Locating a required minimum direct gap among crystals of space group P-3m1

The question is which of 13 crystals of space group P-3m1 has a minimum direct gap of 1.63 eV, within 0.10 eV. The minimum direct gap is calculated for one candidate at a time with optB86b-vdW in VASP 6.6.1. Values of the volume per atom from earlier calculations are available for all candidates and are collected below.

| candidate | volume per atom (Å³) |
|---|---|
| WMoTe4 | 25.355 |
| Mg3Sb2 | 26.182 |
| MoSeS | 19.203 |
| BeS | 15.729 |
| La2SO2 | 19.567 |
| WMoSe4 | 20.547 |
| Sc2InN3 | 11.823 |
| Hf3Se2S4 | 22.958 |
| WMoS4 | 17.928 |
| Li2ScRhO4 | 12.172 |
| Li2InRhO4 | 12.700 |
| WSeS | 19.312 |
| Sb2Te3 | 33.395 |

The choice of the next candidate is guided by earlier results for crystals of space group P-3m1, in which a larger volume per atom is mostly accompanied by a smaller minimum direct gap.

The first candidate is WMoSe4, with a calculated minimum direct gap of 1.28 eV.

Because the result lies below the target, the choice falls on a crystal with a smaller volume per atom, namely MoSeS (19.203 Å³). The calculated value is 1.55 eV.

This crystal is therefore the one sought, and the search ends here.